The search covers 12 crystals that contain oxygen, looking for a mean nearest-neighbour distance of 1.793 Å within 0.020 Å, and each candidate is calculated individually with LDA in VASP 6.6.1.

The mean atomic mass, known beforehand for all candidates, is given in the table below.

| candidate | structure | mean atomic mass (u) |
|---|---|---|
| ZrSi3O8 | P2/m | 25.3 |
| GaIn3O6 | R3 | 51.0 |
| PbZrO3 | Amm2 | 69.3 |
| ZnAl2O4 | spinel | 26.2 |
| VO2 | P4_2/mnm | 27.6 |
| TiPbTeO2 | P4/mmm | 82.9 |
| LaYCu2O4 | P2/m | 52.4 |
| SrO | rock salt | 51.8 |
| LaScAlBiO6 | R3 | 51.6 |
| ZrRuPb2O6 | P4/mmm | 70.3 |
| TiSi2O6 | C222 | 22.2 |
| Ca4HfSn3O12 | P-1 | 44.3 |

For crystals that contain oxygen, earlier results show that the mean nearest-neighbour distance is mostly larger where the mean atomic mass is higher, so the search follows that trend.

The search begins with Ca4HfSn3O12, for which the mean nearest-neighbour distance is 2.100 Å. That is too high, so the next candidate should have a mean atomic mass that is lower: TiSi2O6, with 22.2 u. It gives 1.634 Å. Drawing a straight line through the two most recent results suggests a mean atomic mass near 29.7 u, so the next candidate is VO2, with 27.6 u, which yields 1.884 Å. From a straight line through the last two points, the target should lie at a mean atomic mass of around 25.6 u. ZrSi3O8, at 25.3 u, is the closest of those left and gives 1.806 Å. That matches the target of 1.793 Å, and the search ends after four runs.